This search concerned the biaxial strain in the (001) plane needed for MnCuAs (Pmm2) to reach a maximum atomic spin moment of 3.874 μB, within 0.006 μB. The maximum atomic spin moment was calculated with PBE, using CP2K 2026.2. Relaxation of the crystal structures had been carried out beforehand with PBEsol. Only the settings -0.5, 0, +0.5 and +1 % were available for the runs.

A first run was made at 0 % and gave 3.832 μB. Too low a value had been obtained, and with only one run the direction was unclear. At +1 %, the second run gave 3.893 μB. Drawing a straight line through the last two results placed the target near +0.69 %. The closest setting available was +0.5 %, and it gave 3.863 μB. Although the target of 3.874 μB fell between the results for the neighbouring settings +0.5 % and +1 %, both missed it by more than the tolerance. The best of them was +0.5 %, which gave 3.863 μB. A linear estimate put the target at about +0.68 %.

The complete sequence of runs is summarised in the table that follows.

| strain (%) | max. spin moment of an atom (μB) |
|---|---|
| 0 | 3.832 |
| 1 | 3.893 |
| 0.5 | 3.863 |